### Lattice parameter a of Al4Ga2Sb3N3 (P3m1) as a function of pressure

Calculations with rVV10 in the unnamed plane-wave code were run to find the pressure that brings the lattice parameter a of Al4Ga2Sb3N3 (P3m1) to 3.1723 Å, within 0.0010 Å. Runs are restricted to 0, 0.5, 1, 1.5 and 2 GPa, and no intermediate settings can be computed.

A first run at 0 GPa results in 3.1806 Å. So far the value is too high. Since pressure usually shortens the lattice parameters, the next setting lies on the side that corrects this, and 1 GPa gives 3.1690 Å. From a linear estimate through the last two runs, the target lies at about 0.72 GPa. The closest setting, 0.5 GPa, gives 3.1749 Å. The search ends without a match. Between 0.5 GPa and 1 GPa, which are neighbours among the available settings, the target of 3.1723 Å is bracketed, yet both results miss the tolerance. The nearer one belongs to 0.5 GPa (3.1749 Å), and linear interpolation puts the target at about 0.72 GPa.